### Target in-plane stress of NbTe4 (P4/mcc) reached through the biaxial strain in the (100) plane

The biaxial strain in the (100) plane at which the in-plane stress of NbTe4 (P4/mcc) reaches 0.63 GPa, within 0.10 GPa, is sought by calculations with r2SCAN in VASP 6.6.1. No settings other than -1.5, -0.75, +0.75 and +1.5 % were considered in the runs.

The search is started at +1.5 %, which gives 1.29 GPa. So far the value is too high. -0.75 % is tried next, since more stretching needs more tensile stress. It gives -0.72 GPa. The target is estimated at about +0.76 % by a straight line through the last two points. A run at +0.75 %, the nearest available setting, gives 0.63 GPa. The target of 0.63 GPa is met within the tolerance, and the search is stopped.

For reference, the runs are collected below in chronological order.

```
strain (%)  in-plane stress (GPa)
1.5                          1.29
-0.75                       -0.72
0.75                         0.63
```